**Which of the crystals that contain gallium has the wanted minimum direct gap**

The question is which of 12 crystals that contain gallium has a minimum direct gap of 1.996 eV, within 0.100 eV. The minimum direct gap is calculated for one candidate at a time with r2SCAN+rVV10 in VASP 6.6.1. The structures used here come from earlier relaxations with PBE.

For all candidates the mean atomic mass is known in advance:

```
candidate	mean atomic mass (u)
YAlGa4N6 (P3m1)	39.9
GaInAsP (Pmm2)	72.6
AlGaIn2O6 (R3)	42.2
GaAl3N4 (Pm)	25.8
Al4Ga3As7 (R3m)	60.1
ScAlGa2O6 (R3)	30.7
YSc3Ga3N7 (I4mm)	37.9
Ga3SbAs2 (Imm2)	80.1
YGaInN3 (Imm2)	52.6
GaAgO2 (I-42d)	52.4
YGaN2 (P-4m2)	46.7
Ga3B2P5 (R3m)	38.6
```

The choice is guided by earlier results for crystals that contain gallium. In these, crystals with a higher mean atomic mass mostly have a smaller minimum direct gap.

YGaInN3 is calculated first and gives 0.994 eV.

That is too low, so the next candidate should have a lower mean atomic mass: YAlGa4N6, with 39.9 u. It gives 2.120 eV.

A linear estimate from the last two results gives a mean atomic mass of about 41.3 u. The closest remaining candidate is AlGaIn2O6 (42.2 u). Its result is 2.687 eV.

The result for AlGaIn2O6 moved away from the target, against the rule of thumb, so mean atomic mass is not all that matters. The search continues. Since the value is too high, a higher mean atomic mass is needed. GaAgO2 has 52.4 u and gives 0.371 eV.

The last two results, on a straight line, call for a mean atomic mass near 45.2 u. YGaN2 comes closest with 46.7 u and gives 2.019 eV.

That matches the target of 1.996 eV, and the search stops after five runs.